Calculations with PBEsol in VASP are used to find the share of La replaced by Pb for which LaTe (rock salt) attains a linear thermal expansion coefficient at 300 K of 12.9 ×10⁻⁶/K, to within 0.4 ×10⁻⁶/K. The settings considered here are restricted to 0, 25, 75 and 100 %.

An initial run is made at 100 % and results in 18.9 ×10⁻⁶/K. Since the result at the outermost setting already exceeded the target, only settings on one side were left. The calculation was then repeated with 75 %, which gave 16.5 ×10⁻⁶/K. A straight line through the last two runs reaches the target at about 37 %. The nearest available setting, 25 %, gives 12.9 ×10⁻⁶/K. The result is therefore sufficiently close to the target of 12.9 ×10⁻⁶/K, and no further runs were needed.